**Screening crystals that contain fluorine for a target band gap**

This workflow searches 8 crystals that contain fluorine for one whose band gap equals 5.625 eV to within 0.200 eV, calculating candidates one after another with PBE+D3(BJ) in ABINIT 10.8.3. For each candidate, the formation energy is known from previous calculations. The values are as follows.

```
candidate  structure  formation energy (eV/atom)
RbF        rock salt                     −2.7341
Cs2PbF6        Fm-3m                     −2.4412
InH4NF4       I4/mcm                     −1.5694
HgIF           P-4m2                     −0.9319
AgF2          P2_1/c                     −1.0862
MgF2          rutile                     −3.5553
GaH4NF4       I4/mcm                     −1.6494
Cs2GeF6        Fm-3m                     −2.8007
```

For crystals that contain fluorine, a higher formation energy has mostly been found together with a smaller band gap in earlier results. The search uses this to decide which candidate to calculate next.

1. Beginning with InH4NF4, the workflow obtains a band gap of 4.116 eV.
2. The result falls short of the target, so the search moves to GaH4NF4, whose formation energy of −1.6494 eV/atom is lower. It gives 5.264 eV.
3. Since the result lies below the target, a crystal with a lower formation energy is taken next: Cs2PbF6, at −2.4412 eV/atom, which gives 3.742 eV.
4. Against the rule of thumb, the result for Cs2PbF6 lies further from the target than before, so the formation energy does not account for everything. The search proceeds. With the last result too low, RbF is chosen next for its lower formation energy of −2.7341 eV/atom. Its calculation gives 5.595 eV.

This crystal satisfies the target within the tolerance, which ends the search after four runs.